### Searching crystals that contain manganese for a chosen minimum direct gap

Which of 10 crystals that contain manganese had a minimum direct gap of 2.397 eV, within 0.070 eV? The minimum direct gap was calculated for one candidate at a time with PBE in GPAW. The mean nearest-neighbour distance of the candidates had been calculated before, and the values appear in the table below.

| candidate | structure | mean nearest-neighbour distance (Å) |
|---|---|---|
| Mn2InAgTe4 | I-42m | 2.735 |
| NaMn2InTe4 | I-42m | 2.772 |
| ZrTiMn2O6 | R3 | 2.000 |
| Mn2PCl | R-3m | 2.513 |
| TiMnO3 | R-3 | 1.937 |
| LiMn2InTe4 | I-42m | 2.731 |
| MnCO3 | R-3c | 1.480 |
| MnF2 | rutile | 2.143 |
| NaMnAs | P4/nmm | 2.714 |
| Mn2BiCl | P-6m2 | 2.841 |

Among crystals that contain manganese, a larger mean nearest-neighbour distance had mostly gone together with a smaller minimum direct gap in earlier results. The search made use of this. LiMn2InTe4 was calculated first. Its minimum direct gap came to 1.496 eV. Too low, and the search moved to a smaller mean nearest-neighbour distance, choosing MnF2 (2.143 Å), which gave 2.160 eV. A linear estimate from the last two results pointed to a mean nearest-neighbour distance of roughly 1.933 Å. The closest candidate left was TiMnO3 (1.937 Å), which gave 1.417 eV. With TiMnO3, the result drifted away from the target, showing that the mean nearest-neighbour distance was not the whole story. The search carried on. Since the value was below the target, MnCO3 was tried next, with a smaller mean nearest-neighbour distance of 1.480 Å. The result was 2.437 eV. The match was close enough to 2.397 eV, and the search among the crystals ended with this one.